# Band gap among films that contain indium

We search 11 films that contain indium for a band gap of 2.121 eV, within 0.080 eV, calculating one candidate at a time with PBEsol in VASP 6.6.1. The table below lists the mean nearest-neighbour distance of each candidate from earlier calculations.

```
candidate           crystal structure                     film  mean nearest-neighbour distance (Å)
Sr5Al12In8(100)                     –  11 Å, In at the surface                                2.820
AlIn2Sb3(010)                    Imm2                   20.3 Å                                2.723
AlIn5N6(10-10)                   P31m                    5.2 Å                                2.013
Ga3In2SbAs4(11-20)                R3m                    8.4 Å                                2.497
ScInO3(001)                      C2/m                   13.1 Å                                2.077
In2SiSnO7(010)                     Cm                    8.9 Å                                1.840
InAlN2(11-20)                       –   7 Å, Al at the surface                                1.897
InCo2Sb(100)                     C2/m                   12.1 Å                                2.502
LiIn4Au(110)                        –   9 Å, Li at the surface                                2.860
LuInCu2(110)                  Heusler                    4.6 Å                                2.709
AlIn4P5(11-20)                    R3m                    6.1 Å                                2.471
```

Since earlier results for films that contain indium mostly pair a larger mean nearest-neighbour distance with a smaller band gap, the candidates are chosen accordingly.

The search begins with AlIn4P5(11-20). Its band gap is 0.569 eV. This is too low, so a crystal with a smaller mean nearest-neighbour distance is next: In2SiSnO7(010), with a mean nearest-neighbour distance of 1.840 Å. It gives 2.117 eV. This result lies within the tolerance, so this crystal is the one looked for.